Which biaxial strain in its plane gives MgAl2H8 (single layer) a band gap of 5.35 eV, within 0.01 eV? Runs with LAK in VASP settle the question. The geometries used here had been relaxed with r2SCAN. Calculations are available only at the following settings: 0, +0.5, +1 and +1.5 %.

The first run, at +0.5 %, gives 5.38 eV.

The result lies above the target, and one run cannot show which way to move. The run at +1.5 % gives 5.30 eV.

A straight line through the last two runs reaches the target at about +0.88 %. The nearest available setting, +1 %, gives 5.35 eV.

This is within the tolerance, which ends the search after three runs.